The runs below search for the share of Nd replaced by La that gives NdS (rock salt) a density of 6.22 g/cm³, allowing 0.03 g/cm³ either way. They were done with PBEsol in the unnamed code. The data set contains runs for 0, 25, 50 and 100 %, and for no other settings.

The first run, at 0 %, gives 6.41 g/cm³. The first run used a setting at one end of the available range, and its value came out too high. Only settings on one side of it remain, so the next run uses 50 %. It gives 6.08 g/cm³. A straight line through the last two runs reaches the target at about 29 %. The nearest available setting is 25 %, which gives 6.23 g/cm³. This is within the tolerance, and the search ends after three runs.